## A target band gap among crystals that contain zinc

Among 10 crystals that contain zinc, we look for one with a band gap of 0.98 eV, within 0.07 eV. The band gap is calculated for one candidate at a time with PBEsol in VASP. For each of the candidates, the mean nearest-neighbour distance is known from previous calculations:

```
candidate            mean nearest-neighbour distance (Å)
Zn3CdS4 (Pm)                                       2.341
MgZn2HgSe2S2 (Ima2)                                2.407
Mg3ZnS4 (R-3m)                                     2.561
NdZn2Si2 (I4/mmm)                                  2.557
Zn2CdSe2S (P3m1)                                   2.410
ZnInBiTe (R3m)                                     2.739
ZnCd2HgS4 (Pc)                                     2.423
Zn3CdSe8 (R-3)                                     2.470
ZnTl3 (Imm2)                                       2.922
La2ZnNiO6 (R-3)                                    2.000
```

Among crystals that contain zinc, a larger mean nearest-neighbour distance has mostly gone together with a smaller band gap in earlier results, and the search makes use of this.

The first candidate is ZnInBiTe, whose band gap comes out at 0.00 eV. The result is below the target. Turning to a crystal with a smaller mean nearest-neighbour distance, we pick Zn3CdS4 (2.341 Å) and get 1.68 eV. A linear estimate from the two latest results suggests a mean nearest-neighbour distance of roughly 2.507 Å. Among those not yet tried, Zn3CdSe8 is nearest, with 2.470 Å. Its result is 0.64 eV. Joining the last two results with a straight line points to a mean nearest-neighbour distance near 2.428 Å. The closest remaining candidate is ZnCd2HgS4, at 2.423 Å, which yields 0.66 eV. The last result lies below the target, which calls for a smaller mean nearest-neighbour distance. The candidate MgZn2HgSe2S2, at 2.407 Å, yields 0.94 eV. With 0.94 eV, MgZn2HgSe2S2 meets the target of 0.98 eV. The search took five runs.